We sought the strain along [11-20] under uniaxial stress at which the mean nearest-neighbour distance of Si9Sn5 (R3m) reaches 2.4769 Å, within 0.0002 Å, using PBE calculations in the unnamed plane-wave code. Runs can be carried out only at -2.4, -1.2, 0, +1.2 and +2.4 %, with no intermediate settings.

At +1.2 %, the initial run returns 2.4762 Å. With the current value too low, the choice of the next setting follows from the fact that stretching a crystal usually moves its atoms apart. Accordingly, +2.4 % is calculated next and yields 2.4768 Å. This value is within the tolerance, so the search ends after two runs.